Calculations in the unnamed code with PBEsol are used here. They should find the share of Ge replaced by Sn at which Si3Ge3N8 (Cc) reaches a lattice parameter b of 13.8614 Å, within 0.0400 Å. Only a limited set of settings is available. It consists of 0, 33.3, 66.7, 83.3 and 100 %.

The first run, at 33.3 %, gives 14.1344 Å. The result is too high. One run says nothing about direction. So 83.3 % is tried. The result is 14.4941 Å.

Wrong direction. We turn around and try 0 %, which gives 13.8696 Å. The result matches 13.8614 Å within the tolerance. We stop here.